## Volume per atom of LaCuTeS (P2_1/c) as a function of biaxial strain in the (010) plane

Calculations with PBE+D3, carried out in CP2K, are used to find the biaxial strain in the (010) plane that brings the volume per atom of LaCuTeS (P2_1/c) to 23.54 Å³, within 0.05 Å³. Runs exist for -1.5, -0.75, 0, +0.75 and +1.5 % only.

Starting at 0 % yields 23.45 Å³. At this point the value is too low. From physics, stretching a crystal usually gives it more volume, so +1.5 % comes next, with a result of 23.92 Å³. The target now lies between the results at 0 % and +1.5 %, so the next run is at +0.75 %, between them. It gives 23.68 Å³. Between 0 % and +0.75 %, which are neighbours among the available settings, the result passes through 23.54 Å³, yet neither run lands within the tolerance. The search ends with 0 % as the closest, at 23.45 Å³. Interpolating linearly gives about +0.29 %.

The runs described above are listed below in the order in which they were made.

```
strain (%)  volume per atom (Å³)
0                          23.45
1.5                        23.92
0.75                       23.68
```